**Which of the crystals that contain scandium has the wanted band gap**

The task is to find, among 16 crystals that contain scandium, a crystal whose band gap is 0.978 eV within 0.200 eV. Calculations with r2SCAN in VASP treat one candidate after another.

Earlier calculations give the mean nearest-neighbour distance of each candidate:

```
candidate	structure	mean nearest-neighbour distance (Å)
YSc2AlN4	P2/m	2.2239
Y6ScInN8	P2/m	2.3909
ScNiP	half-Heusler	2.4493
ScF3	R-3c	2.0217
ScNiPt4	Cmmm	2.5881
Y2ScInO6	R3	2.1312
ScSiO	R-3m	2.1975
Ba2ScNbO6	Amm2	2.1384
ScOs2	P6_3/mmc	2.6927
ScZn2PN4	I-4	1.8080
Sc2Al2InN5	Imm2	2.1161
ScPdP	half-Heusler	2.5883
MgScGaO4	R3m	1.9718
LuScTa2O8	P2	1.9631
ScTi	Pmma	2.9310
ScAuS2	R-3m	2.3603
```

Earlier results for crystals that contain scandium show that those with a larger mean nearest-neighbour distance mostly have a smaller band gap. This guides the choice among the candidates.

The first candidate is Y2ScInO6, with a band gap of 4.488 eV. The result is above the target. We turn to ScOs2, whose mean nearest-neighbour distance is larger at 2.6927 Å, and obtain 0.000 eV. A straight line through the last two results puts the target at a mean nearest-neighbour distance of about 2.5703 Å. Of the remaining candidates, ScNiPt4 comes nearest, with 2.5881 Å, and it gives 0.000 eV. The result is below the target. We turn to ScNiP, whose mean nearest-neighbour distance is smaller at 2.4493 Å, and obtain 0.674 eV. Based on a straight line through the last two values, the target lies at a mean nearest-neighbour distance of approximately 2.3867 Å. The closest candidate not yet calculated is Y6ScInN8, at 2.3909 Å, and its result is 0.906 eV. The search stops here, since this crystal meets the requirement. It took five runs.